Tuning the mean nearest-neighbour distance of Al2SiO5 (Pnma) by biaxial strain in the (100) plane

The task is to find the biaxial strain in the (100) plane that brings the mean nearest-neighbour distance of Al2SiO5 (Pnma) to 1.699 Å within 0.001 Å. To this end, calculations were performed with PBEsol in VASP. It should be noted that results can be obtained only at -3, -1.5, 0, +1.5 and +3 %.

The initial run was made at 0 % and produced 1.685 Å. The value obtained so far is too low. Since stretching a crystal usually moves its atoms apart, the next run was made at +1.5 %, which gives 1.692 Å. On a straight-line estimate through the last two results, the target lies at about +3.0 %. The next run was therefore made at +3 %, the nearest possible setting, and gave 1.699 Å. The result is within the tolerance, so no further runs are required.